Matching a required Young's modulus of Si (diamond) through the share of Si replaced by Ge

I wanted to know at which share of Si replaced by Ge the Young's modulus of Si (diamond) would come to 150.31 GPa, within 2.00 GPa. This was worked out with r2SCAN calculations in GPAW. For this question, the available settings were 0, 12.5, 50, 87.5 and 100 %, and each run used one of these values.

The search began at 100 %, with a result of 130.62 GPa. The value from the first run was too low, and that run had been made at one end of the range of settings. This left only settings on one side, and of these 50 % was run next, giving 151.24 GPa. The result was within the tolerance, and the search ended here after two runs. Interpolating between the runs, exactly 150.31 GPa would have been reached at about 52.3 %.